The number of layers is varied until the electron affinity of ZnCl2 (P4_2/nmc), calculated with vdW-DF-cx in SIESTA, lies within 0.02 eV of 3.27 eV. Calculations are available only at 1, 2, 3 and 5 layers.

The first run, at 3 layers, gives 3.64 eV. The result lies above the target, and one run cannot tell which way to move. Trying 2 layers gives 3.54 eV. Since the last step fell short, the search moves on to 1 layer, which gives 3.26 eV. This is within the tolerance, so the search ends after three runs.

Below, each run appears in the order in which it was made.

```
layers  electron affinity (eV)
3                         3.64
2                         3.54
1                         3.26
```